## Search over strain along [001] under uniaxial stress for a target transverse strain in Ba2TiSnO6 (Amm2)

We have been determining, by calculation with r2SCAN in VASP, which strain along [001] under uniaxial stress gives Ba2TiSnO6 (Amm2) a transverse strain of 0.377 % to within 0.040 %. The calculations could only be carried out at -2, -1, +1 and +2 %, so the answer has to be read from these settings.

A first run at +2 % yielded −0.337 %. The value obtained so far was too low, and since a crystal that is stretched in one direction usually shrinks across it, the search moved to −1 %, which gave 0.184 %.

From a linear estimate based on the last two runs we expected the target at about −2.1 %, so we ran at −2 %, the closest setting available, and obtained 0.379 %. That is close enough to the target of 0.377 %, and no further runs were needed.

All of the runs described above appear in the next table, listed in the sequence in which they were made.

```
strain (%)  transverse strain (%)
2                          −0.337
−1                          0.184
−2                          0.379
```